# Determination of the biaxial strain in the (100) plane required for a target in-plane stress in Ga2Ru (Fddd)

The in-plane stress of Ga2Ru (Fddd) was calculated with UPET 0.3.1 at the PET-OMAD-S level for several values of the biaxial strain in the (100) plane, until a value of -4.2 GPa was reached within 0.7 GPa. The search is limited to the values -2, -1, +1 and +2 %, at which calculations can be performed.

The first calculation, performed at +2 %, yielded 6.3 GPa. The value obtained so far was too high. Since more stretching needs more tensile stress, the search moved to -1 %, which gave -3.7 GPa. This result agrees with the target within the tolerance, so that no further runs were required.